Which pressure gives Si (R-3) a mean nearest-neighbour distance of 2.36 Å, within 0.01 Å? Runs with PET-OMAD-S in UPET are carried out until this is settled. Only the settings 0, 2.5, 5 and 7.5 GPa can be used in the calculations.

The run at 2.5 GPa serves as a starting point and gives 2.34 Å. Because the current value is too low and pressure usually brings the atoms closer together, the setting is moved accordingly. The run at 0 GPa gives 2.36 Å. This result lies within the tolerance of the target, and the search ends here.